Finding the biaxial strain in its plane that gives ZrHf2S6 (single layer) the ionisation energy we want

At which biaxial strain in its plane does ZrHf2S6 (single layer) reach an ionisation energy of 6.429 eV, within 0.009 eV? I worked this out with PBEsol calculations in VASP 6.6.1. Runs are possible at -0.75, 0, +0.75 and +1.5 % and at no setting in between.

First I tried 0 % and got 6.315 eV. Since the value was too low and a single run gives no direction, I tried +1.5 % next and got 6.426 eV. Since that falls inside the tolerance, no further runs were needed. In total it took two runs.